The search described here concerns the strain along [111] under uniaxial stress at which the density of ZrN (rock salt) attains 7.067 g/cm³, allowing a deviation of 0.004 g/cm³. It relies on calculations with PBE, run in CP2K 2026.2. The set of permitted settings comprises 0, +1, +2 and +3 % and nothing beyond these.

The first run, at 0 %, gives 7.124 g/cm³.

The result so far is too high. The relation that stretching a crystal usually lowers its density determines the side on which the search continues, and the calculation at +1 % yields 7.095 g/cm³.

A linear estimate based on the last two results places the target near +2.0 %. The run is therefore made at +2 %, the closest available setting, and yields 7.065 g/cm³.

The value falls within the accepted tolerance, which brings the search to an end after three runs.